# Tuning the density of ZrTi3O8 (Cm) by biaxial strain in the (010) plane

The target is a density of 4.02 g/cm³ for ZrTi3O8 (Cm), with a tolerance of 0.01 g/cm³. The setting varied is the biaxial strain in the (010) plane. Each run uses PBEsol in Quantum ESPRESSO. The set of possible settings was limited to 0, +1, +2 and +3 %.

At +2 %, the calculation yields 4.07 g/cm³. The result so far is too high. It is known that stretching a crystal usually lowers its density. The next run therefore uses +3 %. It gives 4.02 g/cm³. The tolerance is met, and the search stops after two runs.